Matching a wanted effective hole mass within crystals of two elements

We want a crystal with an effective hole mass of 0.8 mₑ, give or take 0.1 mₑ, from a set of 8 crystals of two elements. Each candidate gets its own rSCAN calculation in GPAW 26.7.0. The geometries used here had been relaxed with r2SCAN+D3(BJ) first.

Earlier calculations give the minimum direct gap for each candidate:

| candidate | minimum direct gap (eV) |
|---|---|
| MoS2 (R3m) | 1.8 |
| SeI2 (rutile) | 1.1 |
| TeI2 (rutile) | 1.0 |
| YCl3 (C2/m) | 5.1 |
| SI2 (rutile) | 1.2 |
| SiS2 (P4_2/nmc) | 2.3 |
| GaTe (R3m) | 1.1 |
| AlCl3 (C2/m) | 5.9 |

The choice is guided by earlier results for crystals of two elements. There, crystals with a larger minimum direct gap mostly had a larger effective hole mass.

1. Candidate one is SiS2, which gives 1.0 mₑ.
2. The last result sits above the target. Next comes SI2, with its smaller minimum direct gap of 1.2 eV, and it gives 1.1 mₑ.
3. The rule of thumb fails for SI2, whose result moved away from the target. The minimum direct gap is clearly not the whole story. Since the result is too high, we turn to TeI2, which has a smaller minimum direct gap (1.0 eV). It gives 0.8 mₑ.

This is the crystal we were looking for, so the search stops here.